**Locating a chosen band gap within crystals of space group Amm2**

This section describes how I searched 10 crystals of space group Amm2 for a band gap of 1.56 eV (within 0.04 eV), computing the band gap for each candidate in turn with r2SCAN+D3(BJ) in GPAW. I took the geometries from a prior relaxation with r2SCAN.

For all candidates, the mean atomic mass is known beforehand. The values are listed below.

| candidate | mean atomic mass (u) |
|---|---|
| CsRbCu2S4 | 59 |
| Al3GaSb4 | 80 |
| Al3GaSbAs3 | 62 |
| K4Ag2AsP | 60 |
| Ga3InAs4 | 78 |
| Al3GaSb3As | 74 |
| AlIn3SbAs2P | 84 |
| GaAl3As4 | 56 |
| Al3GaSb2As2 | 68 |
| AlIn3SbP3 | 73 |

Among crystals of space group Amm2, a higher mean atomic mass has mostly gone with a smaller band gap in earlier results, and I chose candidates accordingly.

The band gap of AlIn3SbAs2P, the first candidate, is 0.37 eV.

Since the result falls short of the target, the next candidate has a lower mean atomic mass. I took CsRbCu2S4 (59 u) and obtained 1.05 eV.

The value is below the target. Moving to a lower mean atomic mass, I calculated GaAl3As4, whose mean atomic mass is 56 u, and found 1.59 eV.

That is within the tolerance of the target, and I stopped the search at this crystal.